This section determines, by calculation with PET-OMat-S in UPET 0.3.1, the biaxial strain in the (001) plane that gives NbC (rock salt) a volume per atom of 11.70 Å³ to within 0.02 Å³. At settings other than 0, +0.75, +1.5 and +2.25 %, no runs could be done.

The calculation at 0 % serves as a starting point and gives 11.43 Å³. The current result is too low, and stretching a crystal usually gives it more volume. This fixes the side on which the next setting is chosen. At +1.5 % the calculation gives 11.69 Å³. The result therefore agrees with the target of 11.70 Å³ within the tolerance, and no further run is needed.